To determine which of 8 crystals of space group P3m1 has a cohesive energy of 2.897 eV/atom (tolerance 0.070 eV/atom), successive RPA@HF calculations were performed in VASP, one candidate at a time. The geometries were taken from earlier relaxations performed with r2SCAN.

The following table gives the known mean atomic mass of each candidate.

```
candidate  mean atomic mass (u)
AlAgS2                       50
LiAlTe2                      72
AlAgSe2                      73
AlAgO2                       42
Si4SnC5                      29
LiInTe2                      94
AlInSbAs                     85
GaAgO2                       52
```

In previous work on crystals of space group P3m1, crystals with a higher mean atomic mass were found for the most part to have a lower cohesive energy. This observation informed the order in which candidates were examined. The first candidate, LiInTe2, gave a cohesive energy of 2.516 eV/atom. With the result below the target, the search moved to AlInSbAs, whose mean atomic mass is lower at 85 u, and obtained 2.922 eV/atom. This crystal thus satisfies the target of 2.897 eV/atom and concludes the search.